The task is to find the biaxial strain in its plane at which ZrSeS (single layer) has a band gap of 1.110 eV. A result within 0.020 eV counts. We use rSCAN in VASP. The available settings are 0, +1, +2 and +3 %. No values in between can be computed here.

The first run is at +3 %. It gives 1.438 eV.

The first run sat at the edge of the available settings. Its result was too high, so every remaining candidate lies on one side. We try +1 % and get 1.223 eV.

A linear estimate from the last two runs puts the target near -0.1 %. We take the closest setting we have, 0 %. The result is 1.104 eV.

That is within the tolerance, so the search ends.

The runs above are summarised below. Read the table from top to bottom to follow the order of work.

```
strain (%),band gap (eV)
3,1.438
1,1.223
0,1.104
```